## Determination of the pressure at which AuSn (NiAs type) attains a target basal-plane product of resistivity and mean free path

The aim was to find the pressure for which the basal-plane product of resistivity and mean free path of AuSn (NiAs type) equals 9.96 ×10⁻¹⁶ Ω m² to within 0.01 ×10⁻¹⁶ Ω m². To this end, PBEsol calculations were run with GPAW. Runs are available at 0, 2, 4 and 6 GPa only.

The first run, at 0 GPa, gave 10.24 ×10⁻¹⁶ Ω m². A value above the target was obtained in the first run, which used a setting at one end of the range. The search is therefore continued on the one remaining side, with 4 GPa. The result is 10.04 ×10⁻¹⁶ Ω m². The last two results, joined by a straight line, place the target at about 5.6 GPa. At 6 GPa, the nearest setting available, 9.96 ×10⁻¹⁶ Ω m² was obtained. The tolerance is met, and the search is concluded with three runs in total.